Question: at which share of Pb replaced by Au does PbS (rock salt) reach a lattice parameter a of 5.9406 Å, to within 0.0010 Å? The answer comes from AM05 calculations run in SIESTA. We only have calculations at 0, 6.25, 12.5 and 25 %, so those are the settings to choose from.

At 12.5 %, the first result is 5.9386 Å. This is too low. A single run can't tell us which way to move, so the next run is at 0 %, giving 5.9561 Å.

The runs at 0 % and 12.5 % fall on either side of the target, so we pick 6.25 % between them. The result is 5.9442 Å. This search has no setting that works. The target of 5.9406 Å sits between the results for 6.25 % and 12.5 %, which are next to each other among the available settings, and neither is close enough. Of the two, 12.5 % comes nearest with 5.9386 Å. A linear interpolation gives about 10.3 % for the target.

To keep track, the runs above are listed again in the table, in the same order in which they were made.

```
share replaced (%),a (Å)
12.5,5.9386
0,5.9561
6.25,5.9442
```